Finding the pressure that gives GaAs (zinc blende) a chosen lattice parameter a

Using Tersoff in LAMMPS 22 Jul 2025, we look for the pressure that brings the lattice parameter a of GaAs (zinc blende) to 5.586 Å, within 0.006 Å. Runs are available at 0, 1.5, 3 and 6 GPa and at no other setting, so the answer must be one of these.

At 0 GPa, our first run yields 5.653 Å. The last value is too high, and pressure usually shortens the lattice parameters. So we step to 1.5 GPa, where the calculation returns 5.616 Å. We fit a straight line to the last two runs and read off about 2.7 GPa. The run at 3 GPa, nearest to that, gives 5.582 Å. The result matches 5.586 Å within the tolerance, which ends the search.